# The maximum zone-centre phonon frequency without LO shift across crystals of three elements and the search for a desired value

To identify, among 11 crystals of three elements, a crystal with a maximum zone-centre phonon frequency without LO shift of 974.8 cm⁻¹ to within 30.0 cm⁻¹, MACE-MPA-0 calculations in MACE are carried out for one candidate after another. Previous calculations provide the mean nearest-neighbour distance for all of the candidates. These values are given below.

```
candidate	mean nearest-neighbour distance (Å)
Au3Pd3Sb2 (R-3m)	2.7832
LiMnS2 (R-3m)	2.4808
La3TiO6 (Pm)	2.2159
W3SO12 (Pmmm)	1.8182
TaMo5N6 (P3m1)	1.9889
TiSiC2 (R3m)	1.9270
NiAu2Sn (Heusler)	2.8229
VMoB4 (Pmmm)	1.9312
Li2AlPd (F-43m)	2.6389
CdPb2Se3 (P-3m1)	2.9972
VMnFe4 (P-6m2)	2.4291
```

Among crystals of three elements, a larger mean nearest-neighbour distance has generally gone together with a lower maximum zone-centre phonon frequency without LO shift in earlier results. The search makes use of this.

1. Starting with LiMnS2, one obtains a maximum zone-centre phonon frequency without LO shift of 284.4 cm⁻¹.
2. The value lies below the target, and W3SO12, whose mean nearest-neighbour distance of 1.8182 Å is smaller, is tried next. The result is 989.2 cm⁻¹.

This is the crystal that was sought, and the search ends after two runs.